## Finding the biaxial strain in the (0001) plane that sets the mean nearest-neighbour distance of MgSiN2 (P3m1)

For MgSiN2 (P3m1), the biaxial strain in the (0001) plane is varied until the mean nearest-neighbour distance lies within 0.0005 Å of 1.8031 Å. The mean nearest-neighbour distance at each setting is calculated with SevenNet-l3i5 in SevenNet. Runs are available only at 0, +0.5, +1 and +1.5 %.

We begin at 0 % and obtain 1.7936 Å. Because stretching a crystal usually moves its atoms apart, a value that is too low calls for a move toward +1 %. That run gives 1.7997 Å. From the last two runs, a straight line places the target at roughly +1.56 %, so the nearest available setting, +1.5 %, is run next and gives 1.8029 Å. The value falls inside the tolerance, and the search ends here.